At which share of Bi replaced by Sb does the formation energy of NaBiSe2 (Fd-3m) reach -0.750 eV/atom, within 0.006 eV/atom? Calculations with MACE-MPA-0 in MACE are used to answer this question. Within this study, a crystal can be computed at 0, 25, 50, 75 and 100 % only.

The first run, at 25 %, gives -0.722 eV/atom. This is too high, and a single run does not show which way to go, so a second run is made at 75 %. It gives -0.667 eV/atom. That moved away from the target. The search therefore turns to the opposite side, at 0 %, which yields -0.748 eV/atom. That meets the target: at 0 %, the value is -0.748 eV/atom, and the search ends after three runs.

The following table summarises each of these runs in turn, from the first to the last.

\begin{tabular}{lr}
\hline
share replaced (\%) & formation energy (eV/atom) \\
\hline
25 & -0.722 \\
75 & -0.667 \\
0 & -0.748 \\
\hline
\end{tabular}